**Which of the crystals that contain scandium has the wanted band gap**

Question: which of 14 crystals that contain scandium has a band gap of 3.45 eV, within 0.10 eV? The band gap is calculated with revPBE in SIESTA, one candidate at a time. The mean nearest-neighbour distance of each candidate is known from earlier calculations. The table lists them.

| candidate | mean nearest-neighbour distance (Å) |
|---|---|
| ScF3 (R-3c) | 2.046 |
| ScAlN2 (R-3m) | 2.138 |
| ScGeSbTe4 (Cmme) | 3.015 |
| ScVMo2 (P2/m) | 2.701 |
| ScCd2Ru (Heusler) | 2.918 |
| ScInN2 (P4/mmm) | 2.319 |
| Sc2InN3 (P-3m1) | 2.286 |
| ScInN2 (R-3m) | 2.303 |
| ScInCu2O4 (P2/m) | 1.951 |
| Sc2TiAgN4 (P-6m2) | 2.080 |
| Sc2GaInO6 (Cm) | 1.983 |
| Li2ScAlO4 (P-3m1) | 1.863 |
| ScAu2 (I4/mmm) | 2.906 |
| ScAlAg2O4 (P-3m1) | 2.074 |

For crystals that contain scandium, earlier results indicate that the band gap is mostly smaller where the mean nearest-neighbour distance is larger. The search uses this to decide which candidate to try. First candidate: ScGeSbTe4, with 0.00 eV. Too low, so the search moves to a smaller mean nearest-neighbour distance. Sc2InN3 has 2.286 Å and gives 1.08 eV. This is too low. The next candidate is Li2ScAlO4, whose mean nearest-neighbour distance is smaller, at 1.863 Å. It gives 3.42 eV. This is the one that was looked for, with the target of 3.45 eV met.